This page records a search among 9 crystals of space group Cmmm for a maximum zone-centre phonon frequency without LO shift of 158 cm⁻¹ (tolerance 20 cm⁻¹). Calculations were done one by one with PBEsol in GPAW 26.7.0.

I collected the mean nearest-neighbour distance of the candidates from earlier calculations in this table:

| candidate | mean nearest-neighbour distance (Å) |
|---|---|
| ZrSi | 2.73 |
| HfSiO4 | 1.85 |
| GeTeO4 | 1.96 |
| GaIn3Se4 | 2.86 |
| ZnCdH2F2 | 1.89 |
| Al7Ag | 2.81 |
| WMoSi4 | 2.59 |
| ZrTiO4 | 1.99 |
| WSiGe | 2.63 |

In earlier results for crystals of space group Cmmm, the maximum zone-centre phonon frequency without LO shift is mostly lower when the mean nearest-neighbour distance is larger. This trend guides the choice. I began with Al7Ag and got 325 cm⁻¹. Since the result is above the target, I picked GaIn3Se4, with a larger mean nearest-neighbour distance of 2.86 Å. Its result is 148 cm⁻¹. This crystal is the match, and the search is finished after two runs.